## The biaxial strain in the (0001) plane that gives AlInSbP (R3m) a chosen density

The target is a density of 4.380 g/cm³ for AlInSbP (R3m), within 0.010 g/cm³. The setting to vary is biaxial strain in the (0001) plane. Each run uses r2SCAN in VASP. The settings at which a calculation may be performed are restricted to -2, -1, 0, +1 and +2 %.

A first calculation at 0 % gives 4.449 g/cm³. So far the result was too high. It is known that stretching a crystal usually lowers its density. That pointed to +1 % as the next setting. The run gave 4.383 g/cm³. The target is 4.380 g/cm³, and this is within the tolerance. We stop here.